### Reaching a target volume per atom in CuAgHgI4 (P222) by varying the biaxial strain in the (001) plane

At which biaxial strain in the (001) plane does the volume per atom of CuAgHgI4 (P222) come to 35.98 Å³, within 0.07 Å³? This is determined here by calculations with GFN1-xTB, carried out in tblite 0.8.0. Only the settings -2, -1, 0, +1 and +2 % were available for the runs.

At 0 %, the first calculation gives a value of 36.30 Å³. At this point the result is too high. It is known that stretching a crystal usually gives it more volume. This points the search toward -2 %, where the value is 35.63 Å³. According to a straight line through the previous two runs, the target lies at about -1.0 %. At -1 %, the setting closest to this, the calculation gives 35.97 Å³. The value is close enough to the target, and the search ends after three runs.